Target density for PtTe2 (CdI2 type): search over biaxial strain in the (10-10) plane

The aim is to find the biaxial strain in the (10-10) plane at which the density of PtTe2 (CdI2 type) reaches 9.962 g/cm³, within 0.010 g/cm³. This is determined by calculations with PBEsol in CP2K 2026.2. Calculations are available only at the following settings: -1.5, -1, -0.5 and 0 %.

A first calculation at 0 % gives 9.896 g/cm³.
It is known that stretching a crystal usually lowers its density. As the value was too low, the search moved to −0.5 %, and the result was 9.966 g/cm³.
This meets the target within the tolerance. In total, two runs were needed.